Value of the biaxial strain in the (0001) plane for a chosen volume per atom in CrAgS2 (R3m)

Calculations with PBEsol in the unnamed code are used to find the biaxial strain in the (0001) plane that brings the volume per atom of CrAgS2 (R3m) to 17.01 Å³, within 0.04 Å³. Calculations are available only at the following settings: -2, -1, 0, +1 and +2 %.

Starting at 0 %, the value comes out as 17.43 Å³. The value so far is too high. Since stretching a crystal usually gives it more volume, the next run uses −1 %, which gives 17.22 Å³. The last two runs, joined by a straight line, meet the target at about −2.0 %. The run at −2 %, the nearest available, gives 17.01 Å³. This is within the tolerance, which ends the search after three runs.